Calculations with r2SCAN in GPAW are made for one candidate after another, to find which of 14 sheets that contain tin has a minimum direct gap of 1.0 eV within 0.1 eV.

For each candidate, previous calculations provide the mean nearest-neighbour distance, as shown below.

```
candidate   mean nearest-neighbour distance (Å)
Pt2SnSe6                                  2.532
PtSnTe4                                   2.740
HgSnSe2                                   2.611
ZrSn2Se3S3                                2.591
HfSn2Se3S3                                2.589
GeSnBi4Se8                                2.825
CdSnTe2                                   2.823
HfSn3S8                                   2.561
ZnSnTe2                                   2.713
ZnSnS2                                    2.421
PtSnSe3S                                  2.498
Sc2Sn2S5                                  2.685
SnPbTeSe                                  2.834
MgSnO2                                    2.002
```

The choice is guided by earlier results for sheets that contain tin: in these, a larger mean nearest-neighbour distance mostly accompanies a smaller minimum direct gap.

The search begins with HfSn2Se3S3. Its minimum direct gap is calculated as 1.3 eV. Since the result is too high, Sc2Sn2S5 is chosen next for its larger mean nearest-neighbour distance of 2.685 Å. The result is 1.0 eV. This lies within the tolerance of the target, and the crystal is the one looked for. The search ends after two runs.